## Screening of crystals that contain silicon for a target volume per atom

Among 10 crystals that contain silicon, a crystal with a volume per atom of 13.26 Å³ within 0.50 Å³ is sought. The volume per atom is calculated for one candidate at a time, with PBE in VASP 6.6.1. The table below lists the known mean atomic mass of each candidate.

| candidate | mean atomic mass (u) |
|---|---|
| Li2Si3 (P-3m1) | 19.63 |
| ZrSi3O8 (P-42m) | 25.29 |
| PdRu5Si (F-43m) | 91.41 |
| SiGe2N2 (P4/mbm) | 40.27 |
| Ta2Si2O (P6/mmm) | 86.81 |
| Rb2Si2B (I4/mmm) | 47.58 |
| Si3Se2 (I-4m2) | 48.44 |
| Y2SiO (P-4m2) | 55.47 |
| Si4BN3 (P1) | 20.65 |
| Pd3PtSi (P6/mmm) | 108.48 |

Earlier results for crystals that contain silicon show that those with a higher mean atomic mass mostly have a larger volume per atom. For crystals that contain silicon, this is used to guide the choice. The volume per atom of SiGe2N2, taken first, comes out as 14.44 Å³. With the result too high, ZrSi3O8 is calculated next, as its mean atomic mass of 25.29 u is lower. The value obtained is 12.86 Å³. The target of 13.26 Å³ is met, so this is the crystal that was looked for.